Screening crystals of two elements for density

Calculations with revPBE+D3(BJ) in VASP, carried out for one candidate at a time, are used to find which of 12 crystals of two elements has a density of 5.21 g/cm³ within 0.30 g/cm³.

For each candidate, the mean atomic mass is available in advance:

| candidate | structure | mean atomic mass (u) |
|---|---|---|
| RbCl | rock salt | 60 |
| GaSe | P6_3/mmc | 74 |
| TiH | wurtzite | 24 |
| PbS | CsCl type | 120 |
| La2O3 | P6/mmm | 65 |
| SnSe2 | P3m1 | 92 |
| GaF | zinc blende | 44 |
| PbTe | rock salt | 167 |
| HfO2 | Pca2_1 | 70 |
| SnS2 | CdI2 type | 61 |
| WGe | rock salt | 128 |
| TiN | rock salt | 31 |

In earlier work on crystals of two elements, crystals with a higher mean atomic mass were mostly found to have a higher density. The search uses this tendency to select candidates.

GaF is taken first and gives 3.00 g/cm³. A result below the target calls for a crystal with a higher mean atomic mass. The next candidate, GaSe (74 u), gives 5.14 g/cm³. The result matches the target of 5.21 g/cm³ within the tolerance, so this is the crystal that was looked for.